The aim of this search is to find which of 13 crystals of space group Imm2 has a minimum direct gap of 0.411 eV, within 0.080 eV. The minimum direct gap is calculated with WC in FLEUR for one candidate at a time. The geometries were taken from an earlier relaxation with PBEsol.

Each candidate's mean atomic mass is known from the outset and is listed below.

\begin{tabular}{lr}
\hline
candidate & mean atomic mass (u) \\
\hline
GaB2P3 & 30.7 \\
AlGa2N3 & 34.7 \\
AlGaInP3 & 50.7 \\
AlGa2Sb3 & 88.6 \\
ScGaInN3 & 45.3 \\
Al3As2P & 43.6 \\
AlGa2As3 & 65.2 \\
TaNbN2 & 75.5 \\
Al2GaAs3 & 58.1 \\
Al3Sb2As & 66.6 \\
CaHfAl2O6 & 36.9 \\
AlGaInAs3 & 72.7 \\
SrTi2PbO6 & 48.7 \\
\hline
\end{tabular}

Among crystals of space group Imm2, earlier results show that those with a higher mean atomic mass mostly have a smaller minimum direct gap. This trend guided the choice of candidates.

As a starting point, TaNbN2 is calculated, giving a minimum direct gap of 0.647 eV. With the result too high, AlGa2Sb3 is chosen next for its higher mean atomic mass of 88.6 u. It gives 0.398 eV. With this result the search is complete: this crystal is the one that was looked for, and it took two runs to find it.